Finding which of the 12 crystals of space group R-3m has a maximum zone-centre phonon frequency without LO shift of 267.6 cm⁻¹, within 20.0 cm⁻¹, meant calculating the candidates one after the other, which I did with LDA in SIESTA.

Earlier calculations give the volume per atom for every candidate, and I have collected these in the following table.

| candidate | volume per atom (Å³) |
|---|---|
| NaCrSe2 | 19.6 |
| LiAgH2 | 8.8 |
| Sb2Te2Se | 29.6 |
| CdSn2As2 | 23.7 |
| MgGa2Se4 | 23.5 |
| GeSnTe2 | 28.4 |
| Bi2Se3 | 27.9 |
| Al2GeTe4 | 26.5 |
| KScO2 | 13.0 |
| AgAuO2 | 14.6 |
| InAgO2 | 14.4 |
| Mg2ZnCdO4 | 10.0 |

The choice was guided by earlier results for crystals of space group R-3m, where those with a larger volume per atom mostly have a lower maximum zone-centre phonon frequency without LO shift. I started with GeSnTe2, whose maximum zone-centre phonon frequency without LO shift came out at 148.1 cm⁻¹. The value fell short, so I went on to CdSn2As2, whose volume per atom of 23.7 Å³ is smaller. It came out at 183.1 cm⁻¹. On a straight line through the previous two points the target falls at a volume per atom of about 12.4 Å³. Taking the nearest candidate left, KScO2 (13.0 Å³), gave 540.0 cm⁻¹. The last two results, joined by a straight line, point to a volume per atom of about 21.2 Å³. Among the remaining crystals NaCrSe2 is closest, with 19.6 Å³, and it gave 266.7 cm⁻¹. That matches 267.6 cm⁻¹, so this crystal is the one the search was after.